## A crystal with the wanted ionisation energy among films with (11-20) faces that contain selenium

Among 16 films with (11-20) faces that contain selenium, I'm looking for one whose ionisation energy comes to 4.93 eV, within 0.05 eV. Method: PBEsol in GPAW 26.7.0, one candidate per run.

Earlier calculations give the mean nearest-neighbour distance of every candidate, listed below.

\begin{tabular}{lrrr}
\hline
candidate & crystal structure & film & mean nearest-neighbour distance (Å) \\
\hline
SnPbSe2(11-20) & R-3m & 8.5 Å & 2.7818 \\
MgHgSe2(11-20) & R3m & 8.6 Å & 2.5543 \\
PdTeSe(11-20) & P3m1 & 3.9 Å & 2.5158 \\
GaAuTeSe(11-20) & R3m & 6.4 Å & 2.4718 \\
ZnHgSeS(11-20) & R3m & 8.1 Å & 2.3653 \\
Zn2CdTe2Se(11-20) & P3m1 & 8.5 Å & 2.5320 \\
Zn2SeS(11-20) & P3m1 & 7.8 Å & 2.3025 \\
CdPbSeS(11-20) & R3m & 8.2 Å & 2.5957 \\
Pb2SeS(11-20) & R-3m & 8.5 Å & 2.7561 \\
BaTiSe3(11-20) & P3m1 & 4.5 Å & 2.5046 \\
Zn3SeS2(11-20) & P3m1 & 5.8 Å & 2.2902 \\
TlAgSe2(11-20) & R3m & 8.7 Å & 2.5704 \\
AlInSe3(11-20) & R3c & 13.3 Å & 2.4997 \\
AlTlSeS(11-20) & R3m & 3.7 Å & 2.5346 \\
SnPbTeSe(11-20) & R3m & 4.4 Å & 2.8048 \\
InAuSe2(11-20) & R3m & 4.3 Å & 2.5093 \\
\hline
\end{tabular}

Guide for the choice: in earlier results for films with (11-20) faces that contain selenium, those with a larger mean nearest-neighbour distance mostly have a lower ionisation energy.

First candidate: Zn2SeS(11-20). Its ionisation energy comes out at 6.02 eV. Too high. Going to a larger mean nearest-neighbour distance, I picked CdPbSeS(11-20) (2.5957 Å), which gives 4.88 eV. This crystal fits the target of 4.93 eV. The search ends here.